We want the density of CaCN2 (R-3m) to come to 2.36 g/cm³, give or take 0.01 g/cm³, by changing the biaxial strain in the (0001) plane. Each run is a calculation with PET-OMAD-S in UPET 0.3.1. Only the following settings are available for runs: -0.8, 0, +0.8 and +1.6 %.

We begin at 0 % and obtain 2.33 g/cm³.

The value so far is too low. Since stretching a crystal usually lowers its density, the next setting should be -0.8 %. The run at -0.8 % gives 2.36 g/cm³.

The value falls within the tolerance, so no further runs are needed. In all, the search took two runs.